Matching a target surface energy within a set of films with (0001) faces that contain lithium

The question here is which of 8 films with (0001) faces that contain lithium has a surface energy of 0.513 J/m² to within 0.040 J/m². We calculate the surface energy candidate by candidate with PBE, using GPAW. Earlier calculations give the mean nearest-neighbour distance for every candidate, as summarised in the following table.

| candidate | crystal structure | film | mean nearest-neighbour distance (Å) |
|---|---|---|---|
| Li5Sn2(0001) | R-3m | 6.6 Å | 2.7194 |
| Li(0001) | hcp | 12.7 Å | 2.9911 |
| Li3Ga2(0001) | R-3m | 18.4 Å | 2.6577 |
| LiIn2(0001) | CdI2 type | 14.4 Å | 3.0462 |
| LiAg2(0001) | P-3m1 | 20.4 Å | 2.7668 |
| Li3Bi(0001) | P6_3/mmc | 8.5 Å | 2.7277 |
| Li3Al2(0001) | R-3m | 14.1 Å | 2.7001 |
| LiZn3(0001) | P6_3/mmc | 4.4 Å | 2.6899 |

Among films with (0001) faces that contain lithium, a larger mean nearest-neighbour distance has mostly gone together with a lower surface energy in earlier results. This trend guides which candidate we try next. For Li5Sn2(0001), the first candidate, we obtain 0.669 J/m². To bring the result down, we pick a crystal with a larger mean nearest-neighbour distance, namely LiAg2(0001) (2.7668 Å), and obtain 0.563 J/m². Since the value is too high, the next candidate should have a larger mean nearest-neighbour distance. We chose Li(0001), with 2.9911 Å, and found 0.512 J/m². This is within the tolerance of the target value, so this crystal is the one we were looking for, found after three runs.